Which of 13 crystals of 5 elements has a formation energy of −2.5525 eV/atom, within 0.1000 eV/atom? You calculate the formation energy for one candidate at a time with PBE in VASP.

We start from known values. The next table gives the volume per atom of each candidate from earlier work.

```
candidate             volume per atom (Å³)
Y3ScAl6In2N12 (P31m)                 13.70
CsKH4SO5 (Cm)                        15.99
ZrHfNbCN2 (Pmmn)                     11.79
RbK2Cr2AgO8 (P-3m1)                  17.18
ZrHfAlAsTe2 (Pmm2)                   23.05
SrCaTiNbO6 (F-43m)                   12.60
K2CdPbSbP (Pc)                       36.10
NaLiMgC2O6 (R3)                      10.66
HfTiAlCuO6 (R3)                      10.56
ZrSi3GeSnN8 (Pm)                     12.77
Zr3HfNb2C3N3 (P31m)                  11.95
Ge2BiSbTe2Se3 (Cm)                   30.14
KLaMgMoO6 (F-43m)                    12.54
```

We pick candidates with a simple rule that holds for crystals of 5 elements: a larger volume per atom usually comes with a higher formation energy.

1. You start with RbK2Cr2AgO8, which gives −1.8145 eV/atom.
2. To bring the value down, you take NaLiMgC2O6, with a smaller volume per atom (10.66 Å³), and obtain −1.9450 eV/atom.
3. The value is too high. Next is HfTiAlCuO6, whose volume per atom of 10.56 Å³ is smaller, and the result is −2.6514 eV/atom.

The value is close enough to −2.5525 eV/atom, so this crystal is the answer.